# A search through crystals of space group P3m1 for a wanted value of effective hole mass

The task is to find, among 10 crystals of space group P3m1, one whose effective hole mass is 0.7 mₑ to within 0.1 mₑ. Each candidate is calculated in turn with revPBE in GPAW 26.7.0.

Earlier calculations give the band gap of each candidate, listed in the table below.

| candidate | band gap (eV) |
|---|---|
| YAl2GaN4 | 2.04 |
| ScAl2GaN4 | 2.92 |
| HfSiC2 | 1.22 |
| Zn2TeSe | 0.52 |
| InBN2 | 0.77 |
| MgZn2SeS2 | 1.63 |
| Al2GaInN4 | 1.13 |
| GaBP2 | 0.40 |
| GaAlP2 | 1.52 |
| B2PN | 0.57 |

Among crystals of space group P3m1, a larger band gap mostly goes with a larger effective hole mass, according to earlier results. This helps us choose the next candidate.

Starting with GaBP2, we find an effective hole mass of 0.3 mₑ. This is too low, so we turn to a crystal with a larger band gap: MgZn2SeS2, with 1.63 eV. It gives 0.4 mₑ. The value falls short, which points to a crystal with a larger band gap. For ScAl2GaN4 (band gap 2.92 eV) the calculation yields 0.7 mₑ. The result fits the target of 0.7 mₑ, so this is the crystal we wanted. In all, the search took three runs.